Locating a wanted work function among films with (001) faces that contain carbon

Among 10 films with (001) faces that contain carbon, one with a work function of 3.047 eV within 0.040 eV is the goal. We compute the work function candidate by candidate with PBEsol in VASP.

Previous calculations fix the mean nearest-neighbour distance of every candidate. The table below gathers these results.

\begin{tabular}{lrrr}
\hline
candidate & crystal structure & film & mean nearest-neighbour distance (Å) \\
\hline
HfC(001) & rock salt & 6.9 Å & 2.253 \\
LaC2(001) & I4/mmm & 13.1 Å & 1.711 \\
Mo2C(001) & Pbcn & 7.8 Å & 2.059 \\
ZrTaC2(001) & – & 9 Å, Zr at the surface & 2.215 \\
ZrMoC2(001) & – & 9 Å, Mo at the surface & 2.111 \\
TaNb2CN2(001) & Immm & 14.0 Å & 2.144 \\
Sr2AuC(001) & Cmcm & 5.0 Å & 2.689 \\
Zr2TaC3(001) & I4/mmm & 20.6 Å & 2.227 \\
Ti2NbCN2(001) & Immm & 13.7 Å & 2.094 \\
Hf2TiC3(001) & Immm & 19.1 Å & 2.202 \\
\hline
\end{tabular}

Earlier results indicate that, within films with (001) faces that contain carbon, the work function is mostly smaller where the mean nearest-neighbour distance is larger. This trend guides the selection.

We begin with ZrMoC2(001) and obtain 4.208 eV. Too high, so we pick a crystal with a larger mean nearest-neighbour distance. The choice is Sr2AuC(001), at 2.689 Å, which gives 3.060 eV. This crystal fits the target of 3.047 eV, and the search concludes after two runs in total.